Finding the biaxial strain in the (001) plane that gives ZrTi3V2N6 (Pmm2) a target density

Target: a density of 6.12 g/cm³ for ZrTi3V2N6 (Pmm2), within 0.01 g/cm³. Setting varied: biaxial strain in the (001) plane. Each run is calculated with PET-MAD-S 1.6 in UPET 0.3.1. Runs are available only at the following settings: -1.6, -0.8, 0, +0.8 and +1.6 %.

Starting at 0 %, the run returns 6.00 g/cm³.

The result is too low, and because stretching a crystal usually lowers its density, the search moves to -1.6 %. This run gives 6.12 g/cm³. This is within the tolerance of the target, and the search ends after two runs.